At which pressure does the minimum direct gap of Na4Br3Cl (Pm-3m) reach 4.34 eV, within 0.01 eV? Calculations with PBEsol in VASP can answer this. Runs were possible at a fixed set of settings only. These were 0, 0.5, 1, 1.5 and 2 GPa.

At 0 GPa, the calculation gives 4.27 eV. The first run sat at one end of the range of settings, and its value was too low. That leaves only settings on one side. The next run uses 1 GPa. It gives 4.40 eV.

A linear estimate puts the target at roughly 0.54 GPa. We try 0.5 GPa, the nearest setting, and get 4.34 eV. That meets the target of 4.34 eV, so the search is over.

Here are all the runs from this search, in the order they were carried out.

```
pressure (GPa)  minimum direct gap (eV)
0                                  4.27
1                                  4.40
0.5                                4.34
```